### A search over the share of Sb replaced by Sn for a target lattice parameter a of Ga3InSb4 (Amm2)

The aim is to find the share of Sb replaced by Sn at which the lattice parameter a of Ga3InSb4 (Amm2) equals 4.409 Å to within 0.008 Å. I use PBE calculations carried out with GPAW. Calculations were feasible at 0, 6.25, 12.5 and 25 % and at no other setting.

The initial run at 6.25 % gives a value of 4.439 Å.

The value so far exceeds the target. To find the right direction, I make a second run at 12.5 % and find 4.436 Å.

Since the previous step went the right way but not far enough, the next run is at 25 %. The result is 4.395 Å.

Neither 12.5 % nor 25 % reaches 4.409 Å within the tolerance, although these neighbouring settings enclose it. I therefore report 25 %, whose result of 4.395 Å is the closest. From a linear interpolation between the two results, the target would be met at about 20.7 %.

The table below lists all runs described above, in the order in which I performed them.

```
share replaced (%)  a (Å)
6.25                4.439
12.5                4.436
25                  4.395
```